At what strain along [010] under uniaxial stress does the density of NbWO4 (Cmmm) reach 8.36 g/cm³, to within 0.01 g/cm³? This question is addressed here by calculations with PBEsol in VASP. The set of settings at which calculations were possible is limited to -0.8, 0, +0.8 and +1.6 %.

At 0 %, the initial run yields 8.32 g/cm³.

The value obtained so far is too low. Since stretching a crystal usually lowers its density, the next run uses -0.8 %, which gives 8.36 g/cm³.

The result is therefore within the tolerance, and the search concludes.